Which of 10 crystals of three elements has a density of states near the Fermi level of 0.733 states/eV per atom, within 0.020 states/eV per atom? We calculate the density of states near the Fermi level with vdW-DF-cx in VASP, one candidate at a time. The crystal structures used here come from an earlier relaxation with PBEsol.

The following table lists the mean atomic mass of each candidate, which is known beforehand.

| candidate | structure | mean atomic mass (u) |
|---|---|---|
| NbMnPb | P-62m | 118.35 |
| HfNbMo2 | P2/m | 115.82 |
| Ti3SnO4 | Imm2 | 40.79 |
| Al4NiRu | R-3m | 44.62 |
| CoCu5Pt | Cm | 81.68 |
| MgNbMo2 | P2/m | 77.28 |
| HfVN2 | P-6m2 | 64.36 |
| FeMoSi2 | P2_1 | 51.99 |
| FeNiB2 | P2_1/m | 34.04 |
| Ti3MoSi4 | Pmmm | 43.99 |

Among crystals of three elements, a higher mean atomic mass mostly goes with a higher density of states near the Fermi level, as earlier results show. The search uses this relation to choose its candidates.

The first candidate is Ti3MoSi4, and its density of states near the Fermi level comes out as 0.600 states/eV per atom. The value lies below the target. We therefore choose HfVN2, with a higher mean atomic mass of 64.36 u, and obtain 0.437 states/eV per atom. Here HfVN2 departs from the expected trend and moves away from the target, so more than the mean atomic mass matters. The search continues. We are below the target and move to NbMnPb, whose mean atomic mass of 118.35 u is higher. This gives 0.824 states/eV per atom. Too high a value calls for a lower mean atomic mass. With 115.82 u, HfNbMo2 fits, and its calculation yields 1.054 states/eV per atom. The rule of thumb fails for HfNbMo2, whose result lies further from the target. The mean atomic mass therefore does not determine everything, and we carry on. Since the result exceeds the target, the next candidate has a lower mean atomic mass. We take MgNbMo2 (77.28 u) and find 0.735 states/eV per atom. Here the result agrees with the target of 0.733 states/eV per atom, which identifies this crystal as the one sought.